So here's the problem: of 10 crystals of four elements, which one has an effective hole mass of 1.7 mₑ, to within 0.1 mₑ? We'll compute the effective hole mass one candidate at a time, with RPBE in SIESTA. We took the structures as relaxed with LDA and then ran the calculations on them.

The table below lists the minimum direct gap for every candidate, taken from earlier calculations.

| candidate | minimum direct gap (eV) |
|---|---|
| SnPbBi2O6 (R3) | 2.38 |
| Al2Ga2InAs5 (Imm2) | 1.18 |
| NaAg2PS4 (I-42m) | 2.36 |
| Sc3AlInN5 (I4mm) | 0.34 |
| NaNbAg2S4 (I-42m) | 0.96 |
| BaCaZr2O6 (Pm) | 3.50 |
| Ca2TaAlO6 (I4/m) | 4.20 |
| BaCaTi2O6 (Pm) | 2.27 |
| NaAg2AsS4 (I-42m) | 1.31 |
| BaCaHf2O6 (Pm) | 3.91 |

For crystals of four elements, the minimum direct gap and the effective hole mass have mostly risen together in earlier results: a larger minimum direct gap, a larger effective hole mass. That tells us where to look next.

1. The first candidate is Sc3AlInN5, which gives 0.3 mₑ.
2. The value is below the target, so we move to BaCaZr2O6, with its larger minimum direct gap of 3.50 eV. It gives 1.7 mₑ.

This is close enough to the target of 1.7 mₑ, so the search can stop with this crystal.